# Biaxial strain in the (0001) plane as a handle on the effective hole mass of MgZrB2O6 (R-3)

Here's a search for the biaxial strain in the (0001) plane at which MgZrB2O6 (R-3) has an effective hole mass of 2.11 mₑ (tolerance 0.01 mₑ). All runs are PBE, done in CP2K 2026.2. Runs are limited to -2.25, -1.5, -0.75 and 0 %, and no other settings are available.

At 0 %, the first calculation comes out at 2.05 mₑ. Since the first run used an extreme setting and its value was too low, the search can only move one way from there. The next run, with -0.75 %, gave 2.08 mₑ. A straight line through the last two runs hits the target at about -1.50 %. The nearest setting available is -1.5 %, which gives 2.12 mₑ. That's within the tolerance, so the search is done.